## Volume per atom of LuSc2N3 (Immm) as a function of strain along [001] under uniaxial stress

Sought: the strain along [001] under uniaxial stress that gives LuSc2N3 (Immm) a volume per atom of 12.35 Å³ ± 0.01 Å³. Method: PBE. Program: VASP 6.6.1. Calculations are available only at 0, +0.8, +1.6 and +2.4 %.

The search begins at 0 % with a result of 12.22 Å³. The result is too low. The next setting, +1.6 %, was taken on the side indicated by the fact that stretching a crystal usually gives it more volume. It gave 12.35 Å³. This meets the target within the tolerance. No further runs were made.